At which strain along [0001] under uniaxial stress does the transverse speed of sound of GaBSbP (P3m1) come to 3.54 km/s, within 0.01 km/s? Calculations with PBEsol in Quantum ESPRESSO answer the question. For this question, the data set offers runs at -4.5, -3, -1.5 and 0 % and nowhere else.

The first run, at 0 %, gives 3.58 km/s.

A value that is too high at the outermost setting leaves only one direction open. The search therefore tries -3 % next and obtains 3.54 km/s.

With this result inside the tolerance, the search is complete.